Task: among 12 crystals that contain arsenic, find one with a minimum direct gap of 1.60 eV ± 0.06 eV. Each candidate is calculated separately with HSE06@PBE in GPAW 26.7.0. Geometries come from an earlier relaxation with r2SCAN.

The mean atomic mass of each candidate is already known:

| candidate | mean atomic mass (u) |
|---|---|
| Al5As2P3 (C2) | 38 |
| Ga2InAs3 (Cmc2_1) | 80 |
| Al4Bi2SbAs (P-42m) | 90 |
| Al2InSb2As (Cm) | 81 |
| Al3SbAs2 (Cm) | 59 |
| Ca4As2O (I4/mmm) | 47 |
| AlGa3SbAs3 (Cm) | 73 |
| In8AsP7 (Cm) | 76 |
| AlInAs2 (I-42d) | 73 |
| Cs4As3Cl3 (Cm) | 86 |
| Al2GaAs2P (P3m1) | 51 |
| Ga2InAsP2 (Cm) | 65 |

Among crystals that contain arsenic, a higher mean atomic mass has mostly gone with a smaller minimum direct gap in earlier results, and the search uses this.

The first candidate is Cs4As3Cl3, with a minimum direct gap of 1.03 eV. Since that is too low, AlGa3SbAs3, with a lower mean atomic mass of 73 u, is next. Result: 1.05 eV. The value falls short of the target, so the next candidate has a lower mean atomic mass. Al3SbAs2, at 59 u, gives 1.70 eV. From the last two results, a linear estimate puts the target near a mean atomic mass of 61 u. The next candidate is therefore Ga2InAsP2, with 65 u. It gives 1.59 eV. The crystal fits the target 1.60 eV. The search is finished.